Solving for the share of Hg replaced by Sb at which HgTe (zinc blende) reaches a target distance to the site's neighbours

At which share of Hg replaced by Sb does the distance to the site's neighbours of HgTe (zinc blende) come to 2.88 Å, within 0.01 Å? We answer this with MACE-MPA-0 calculations in MACE. The available settings are 0, 6.25, 12.5 and 25 %. No others can be used.

A run at 25 % comes first. It returns 3.07 Å.
An extreme setting was tried first. The value there is too high. Only one direction is left open. Setting 6.25 % is run next. It yields 3.04 Å.
The value moved toward the target but fell short of it. We go further, to 0 %. The result is 2.89 Å.
The target of 2.88 Å is met within the tolerance. The search stops here.

Below is the complete list of runs, in the order in which they were done.

| share replaced (%) | mean distance to neighbours (Å) |
|---|---|
| 25 | 3.07 |
| 6.25 | 3.04 |
| 0 | 2.89 |